### Dependence of the minimum direct gap of GaAl3N4 (P3m1) on strain along [0001] under uniaxial stress

For GaAl3N4 (P3m1), the strain along [0001] under uniaxial stress is sought at which the minimum direct gap equals 3.37 eV, with a tolerance of 0.01 eV. The values are obtained from calculations with WC in Quantum ESPRESSO 7.5. Structural relaxation preceded these calculations and was performed with PBEsol. For this purpose, computations are limited to the values -1.6, -0.8, 0, +0.8 and +1.6 %.

An initial calculation at 0 % yields 3.24 eV. This value is too low, and a single run does not indicate in which direction to proceed. A second run is therefore made at -0.8 %, giving 3.31 eV. A linear estimate based on the last two results places the target near -1.49 %. The run is therefore made at -1.6 %, the closest available setting, and yields 3.37 eV. This agrees with the target within the tolerance, so no further calculation is required.